Selecting among crystals of space group Pm that contain tin by Debye temperature

This search covers 9 crystals of space group Pm that contain tin. The target Debye temperature is 310 K, with a tolerance of 20 K. One candidate at a time is calculated with MACE-MPA-0, using MACE.

For each candidate, earlier calculations provide the volume per atom. The table collects these values.

```
candidate     volume per atom (Å³)
Mn3Cu2AuSn2                 15.885
HfSi2SnO8                   10.223
ZrSi2SnO8                   10.398
ZrSi3GeSnN8                 12.794
NiAg11Sn3Sb                 19.023
Ni3Au3Sn2                   16.247
Cd3Ni2Pt2Sn3                19.545
Mg2In2HgSn                  24.610
TiSi2SnO8                    9.768
```

For crystals of space group Pm that contain tin, earlier results link volume per atom and Debye temperature. When the volume per atom is larger, the Debye temperature is mostly lower. This guides the search. The search begins with NiAg11Sn3Sb, which gives 171 K. This is below the target. A smaller volume per atom should help. Mn3Cu2AuSn2 has a volume per atom of 15.885 Å³, and its result is 245 K. A linear estimate suggests a volume per atom of about 13.129 Å³. No remaining candidate is closer to this than ZrSi3GeSnN8, at 12.794 Å³. The calculation gives 440 K. The guiding rule and the results so far point to a volume per atom between 12.794 Å³ and 15.885 Å³. Among the untried candidates, none falls in this interval. The search therefore ends here. Of all the results, Mn3Cu2AuSn2's value of 245 K came closest.